**VPt4Ge (P-6m2): finding the biaxial strain in the (0001) plane that gives the wanted maximum atomic spin moment**

The question here is which biaxial strain in the (0001) plane gives VPt4Ge (P-6m2) a maximum atomic spin moment of 1.67 μB, within 0.01 μB. I calculated it with LAK in VASP. The crystal structures were relaxed with r2SCAN before these calculations. Runs are possible at -2.4, -1.2, 0, +1.2 and +2.4 % and at no other settings.

I began with -2.4 % and got 1.41 μB. Since the starting setting was already an extreme one and the result was too low, I could only move in one direction. The next run, with -1.2 %, gives 1.49 μB. A straight line through the last two runs reaches the target at about +1.5 %. The nearest setting available is +1.2 %, which gives 1.63 μB. The linear estimate from the last two points is about +1.9 %. I ran the closest available setting, +2.4 %, and got 1.67 μB. The target of 1.67 μB is met within the tolerance, and the search stops.